We calculate the surface energy of 10 films that contain zinc one by one with MACE-MPA-0+D3(BJ) in MACE until one reaches 1.4 J/m² within 0.1 J/m². The candidates and their mean nearest-neighbour distances, known from earlier calculations, appear in the table.

```json
[
  {"candidate": "ZnGeN2(11-20)", "crystal structure": "R3m", "film": "6.4 Å", "mean nearest-neighbour distance (Å)": 1.8548},
  {"candidate": "ZnCdO2(11-20)", "crystal structure": "P3m1", "film": "5.2 Å", "mean nearest-neighbour distance (Å)": 1.9869},
  {"candidate": "MgZnSe2(11-20)", "crystal structure": "P3m1", "film": "4.1 Å", "mean nearest-neighbour distance (Å)": 2.4224},
  {"candidate": "ZnO(10-10)", "crystal structure": "wurtzite", "film": "8.5 Å", "mean nearest-neighbour distance (Å)": 1.9289},
  {"candidate": "MgZnPI(11-20)", "crystal structure": "P3m1", "film": "4.3 Å", "mean nearest-neighbour distance (Å)": 2.3755},
  {"candidate": "ZnHg4Te5(100)", "crystal structure": "I-4m2", "film": "4.6 Å", "mean nearest-neighbour distance (Å)": 2.7328},
  {"candidate": "ZnSn2O5(001)", "crystal structure": "Cmcm", "film": "5.1 Å", "mean nearest-neighbour distance (Å)": 1.9876},
  {"candidate": "Zn4CdTeSe4(010)", "crystal structure": "Imm2", "film": "8.2 Å", "mean nearest-neighbour distance (Å)": 2.4720},
  {"candidate": "ZnPbO2(010)", "crystal structure": "P2_1/m", "film": "5.5 Å", "mean nearest-neighbour distance (Å)": 1.9521},
  {"candidate": "ZnHg2SeS2(11-20)", "crystal structure": "P3m1", "film": "4.2 Å", "mean nearest-neighbour distance (Å)": 2.4188}
]
```

The choice follows a trend from earlier results for films that contain zinc: where the mean nearest-neighbour distance is larger, the surface energy is mostly lower. The first candidate is ZnPbO2(010), and its surface energy comes out at 0.7 J/m². Too low. We therefore turn to ZnGeN2(11-20), whose mean nearest-neighbour distance is smaller at 1.8548 Å, and obtain 1.4 J/m². This crystal is the one the search looks for, so it ends here.